**Finding the strain along [0001] under uniaxial stress that gives Al2WMoN4 (P3m1) a chosen volume per atom**

This entry seeks the strain along [0001] under uniaxial stress at which Al2WMoN4 (P3m1) has a volume per atom of 11.579 Å³. A deviation of 0.005 Å³ is accepted. The runs use SevenNet-0 in SevenNet. Runs are available only at the following settings: -1.5, -0.75, 0, +0.75 and +1.5 %.

The first run, at 0 %, gives 11.617 Å³. The result up to now is too high. The relevant fact is that stretching a crystal usually gives it more volume. This points toward -0.75 %. At -0.75 % the value is 11.594 Å³. Drawing a straight line through the last two results gives about -1.24 %. The closest setting available is -1.5 %. It yields 11.576 Å³. This lies within the tolerance, and the search ends.